Matching a desired change in volume per atom across bismuth-doped crystals

The question here is which of 11 bismuth-doped crystals has a change in volume per atom of 2.916 %, within 0.100 %, with the change in volume per atom calculated for one candidate at a time at the PBEsol level in the unnamed plane-wave code. The table below lists the distance to the site's neighbours of each candidate, taken from earlier calculations.

```
candidate,crystal structure,defect,mean distance to neighbours (Å)
SiS2,I-42d,"Bi-doped, cell of 48 atoms",2.5877
PbTe,rock salt,"Bi-doped, cell of 32 atoms",3.1978
Zn2Ge2As3P,C2,"Bi-doped, cell of 32 atoms",2.7259
Ge2SnO6,C2/c,"Bi-doped, cell of 36 atoms",2.2460
TiTaCN,R3m,"Bi-doped, cell of 28 atoms",2.3405
Zn3TeSeS,P3m1,"Bi-doped, cell of 36 atoms",2.6329
MgCd2Hg2Te5,I-4m2,"Bi-doped, cell of 30 atoms",2.8145
NiPdSiGe,Pm,"Bi-doped, cell of 32 atoms",2.7531
Ca3SnO,Pm-3m,"Bi-doped, cell of 40 atoms",3.4180
In2SnTe,I-42d,"Bi-doped, cell of 32 atoms",2.9169
K2GeSnSb2,P3m1,"Bi-doped, cell of 48 atoms",2.9362
```

Earlier results for bismuth-doped crystals show that those with a larger distance to the site's neighbours mostly have a smaller change in volume per atom, and this trend guided the choice of candidates.

1. The search starts with Bi-doped Zn3TeSeS, for which the calculation gives 2.331 %.
2. As the result falls short of the target, the search turns to a crystal with a smaller distance to the site's neighbours, namely Bi-doped TiTaCN (2.3405 Å), and obtains 3.655 %.
3. Drawing a straight line through the two most recent results places the target at a distance to the site's neighbours of roughly 2.5037 Å, which leads to Bi-doped SiS2 (2.5877 Å) and a result of 2.893 %.

The crystal thus satisfies the requirement, and the search concluded after three runs.